Which of 11 crystals that contain gold has a maximum zone-centre phonon frequency without LO shift of 108.8 cm⁻¹, within 10.0 cm⁻¹? We calculate the maximum zone-centre phonon frequency without LO shift with MACE-MPA-0 in MACE, one candidate at a time. The mean nearest-neighbour distance of each candidate is known from earlier calculations and is listed in the table below.

| candidate | mean nearest-neighbour distance (Å) |
|---|---|
| KLi2AuO2 (Imm2) | 2.0749 |
| Ag4Au (Ccce) | 2.7687 |
| AgAuSn8 (C222) | 2.9058 |
| AlAuSe2 (P3m1) | 2.4553 |
| Ni4Ag2Au3Sn3 (P-3m1) | 2.6637 |
| HfAu2Sn (Heusler) | 2.9824 |
| La2AgAu4Sn (R-3m) | 3.0833 |
| InCo4AuSe8 (F-43m) | 2.4369 |
| AgAu3Sn4 (Pmma) | 2.8669 |
| In3AgAu2Sn6 (Cm) | 2.9583 |
| CuAu7 (C2/m) | 2.8558 |

Earlier results for crystals that contain gold show that those with a larger mean nearest-neighbour distance mostly have a lower maximum zone-centre phonon frequency without LO shift, and we use this to guide the choice.

AgAuSn8 is the first candidate. Its result is 127.0 cm⁻¹. The result lies above the target, so we pick In3AgAu2Sn6, whose mean nearest-neighbour distance of 2.9583 Å is larger. Its result is 125.6 cm⁻¹. Since the result is above the target, the next candidate should have a larger mean nearest-neighbour distance. We choose HfAu2Sn (2.9824 Å), which gives 107.7 cm⁻¹. This crystal meets the target within the tolerance, and no further candidates need to be checked.